The task is to find which of 13 iron-doped crystals that contain selenium has a substitution energy of 1.828 eV, within 0.100 eV. The substitution energy is calculated one candidate at a time with rev-vdW-DF2 in VASP. We already have the change in volume per atom of each candidate from previous calculations. They are:

```
candidate   crystal structure                      defect  change in volume (%)
MoSeS                   P-6m2  Fe-doped, cell of 24 atoms                -0.699
NbMoTe2Se2              P-6m2  Fe-doped, cell of 24 atoms                -1.280
ZrWSeS3                  P3m1  Fe-doped, cell of 24 atoms                -0.525
Pt4Se5S3                 P3m1  Fe-doped, cell of 36 atoms                -2.167
TiPtSe2S2               P-3m1  Fe-doped, cell of 24 atoms                -2.948
Pt3Te2Se4                P3m1  Fe-doped, cell of 36 atoms                -0.948
WSeS                    P-6m2  Fe-doped, cell of 24 atoms                -0.533
HfSnSe2S2                P3m1  Fe-doped, cell of 24 atoms                -3.051
NbMoTeSe3                P3m1  Fe-doped, cell of 24 atoms                -1.564
MgIn2Se4                 R-3m  Fe-doped, cell of 28 atoms                -0.926
TaPtSe4                 P-3m1  Fe-doped, cell of 24 atoms                -2.441
Mo2TeSe3                 P3m1  Fe-doped, cell of 24 atoms                -0.464
Pt3TeSe5                 P31m  Fe-doped, cell of 27 atoms                -1.550
```

A helpful pattern from earlier work on iron-doped crystals that contain selenium is that those with a larger change in volume per atom mostly have a higher substitution energy. We can use that to decide which candidate to try.

Starting with Fe-doped Pt3Te2Se4, the calculated substitution energy is 0.444 eV.

The value is too low. Going to a larger change in volume per atom leads to Fe-doped Mo2TeSe3 at -0.464 %, which gives 1.760 eV.

This is close enough to the target of 1.828 eV, so the search ends here, after two runs.